The following runs, performed with rev-vdW-DF2 in VASP, seek the pressure that brings the mean nearest-neighbour distance of Al2In2SbN3 (P3m1) to 2.0812 Å, with a tolerance of 0.0005 Å. Calculations are available only at the following settings: 0, 0.5, 1 and 2 GPa.

At 0 GPa, the initial calculation yields 2.0918 Å. So far the result is too high. It is known that pressure usually brings the atoms closer together. The search therefore moves to 1 GPa, which yields 2.0865 Å. A linear estimate based on the last two results places the target near 2.00 GPa. The closest setting that can be used is 2 GPa, and it yields 2.0812 Å. This value meets the target of 2.0812 Å within the tolerance, which concludes the search.